Among 9 crystals of two elements, we look for one whose longitudinal speed of sound equals 4.07 km/s to within 0.10 km/s. The longitudinal speed of sound is calculated with PBEsol in Quantum ESPRESSO, one candidate after another. The table below gives the mean nearest-neighbour distance of every candidate, taken from earlier calculations.

<table>
<tr><th>candidate</th><th>structure</th><th>mean nearest-neighbour distance (Å)</th></tr>
<tr><td>YHg</td><td>CsCl type</td><td>3.1749</td></tr>
<tr><td>NiSe</td><td>rock salt</td><td>2.4503</td></tr>
<tr><td>GeS</td><td>rock salt</td><td>2.6677</td></tr>
<tr><td>MgAu3</td><td>Cu3Au type</td><td>2.8799</td></tr>
<tr><td>PdP2</td><td>C2/c</td><td>2.2509</td></tr>
<tr><td>CaPd2</td><td>cubic Laves</td><td>2.8453</td></tr>
<tr><td>Ta2Cu</td><td>P4/mmm</td><td>2.5695</td></tr>
<tr><td>SiO2</td><td>P4_2/mnm</td><td>1.7658</td></tr>
<tr><td>VPt</td><td>P4/mmm</td><td>2.6680</td></tr>
</table>

For crystals of two elements, earlier results suggest that the mean nearest-neighbour distance and the longitudinal speed of sound tend to move in opposite directions: a larger mean nearest-neighbour distance mostly comes with a lower longitudinal speed of sound. This helps us choose among the candidates.

Our first choice is YHg, for which we obtain 3.37 km/s. As the last result is too low, we pick MgAu3, whose mean nearest-neighbour distance of 2.8799 Å is smaller, and find 3.41 km/s. Since the value is too low, the search turns to a smaller mean nearest-neighbour distance, choosing CaPd2 (2.8453 Å). It gives 4.71 km/s. So the search comes to an end without finding the crystal. If the guiding rule holds, its mean nearest-neighbour distance ought to lie between 2.8453 Å and 2.8799 Å, and the results gathered so far agree with that, but no candidate we have not yet tried has a mean nearest-neighbour distance in this range. The closest value we obtained was 4.71 km/s, for CaPd2.